We search 9 crystals that contain aluminium for one with a band gap of 1.776 eV, within 0.200 eV, and calculate each candidate in turn with RPBE in ABINIT. The crystal structures used here are relaxed beforehand with PBEsol. The table lists the mean atomic mass of each candidate, which is already known.

```
candidate    structure  mean atomic mass (u)
Al3SbN2           P3m1                 38.45
AlBN2              R3m                 16.45
AlP        zinc blende                 28.98
Al3InN4           P3m1                 31.47
AlGaIn2O6           R3                 42.23
Al2O3              R-3                 20.39
Al3SbP2           P3m1                 44.11
Al3InP4          P-43m                 39.96
KAlF4           P4/mbm                 23.68
```

We choose candidates using a trend from earlier results for crystals that contain aluminium: where the mean atomic mass is higher, the band gap is mostly smaller.

1. We start with Al3SbP2, which gives 0.334 eV.
2. The result is too low. Next comes Al3SbN2, whose mean atomic mass is lower at 38.45 u, and it yields 0.000 eV.
3. For Al3SbN2, the value goes the wrong way, which shows that the mean atomic mass is not all that counts. We need a higher result, so we take Al3InN4, with a lower mean atomic mass of 31.47 u. The calculation gives 1.555 eV.
4. From the last two points, a straight line gave about 30.48 u for the mean atomic mass at the target. AlP, with 28.98 u, was nearest among those left and gave 1.664 eV.

This crystal meets the target of 1.776 eV, so the search ends after four runs.